CuScO2 (P6_3/mmc): band gap against biaxial strain in the (0001) plane

Runs with PBEsol in Quantum ESPRESSO are used to find the biaxial strain in the (0001) plane at which CuScO2 (P6_3/mmc) reaches a band gap of 2.265 eV. A deviation of up to 0.007 eV is accepted. The runs are limited to -3, -2, -1 and 0 %.

We start at 0 %. The result is 2.301 eV. The first run at an extreme setting gave a value that was too high. This leaves settings on one side only. We therefore try −2 %. The result is 2.220 eV. Drawing a straight line through the last two results gives about −0.9 %. The nearest setting we can use is −1 %. There the value is 2.264 eV. This result meets the target. The search stops after three runs.